Adjusting the biaxial strain in the (001) plane to set the strain normal to the plane of Pd3As (I-4)

Calculations with PET-MAD-S 1.6 in UPET were made to find at which biaxial strain in the (001) plane the strain normal to the plane of Pd3As (I-4) would come to −2.203 %, with a tolerance of 0.300 %. No settings other than -2, -1, +1 and +2 % could be used for the runs.

The first run, at −1 %, gave 1.560 %. The current result was too high. As a crystal that is stretched in a plane usually gets thinner across it, the setting was moved to +1 %, where the value came out at −1.379 %. By a linear estimate through the last two points, the target lay at about +1.6 %. At +2 %, the nearest setting that could be used, the result was −2.709 %. No setting met the tolerance. The target of −2.203 % fell between the results for the adjacent settings +1 % and +2 %, of which +2 % came closer with −2.709 %. Linear interpolation placed the target at about +1.6 %.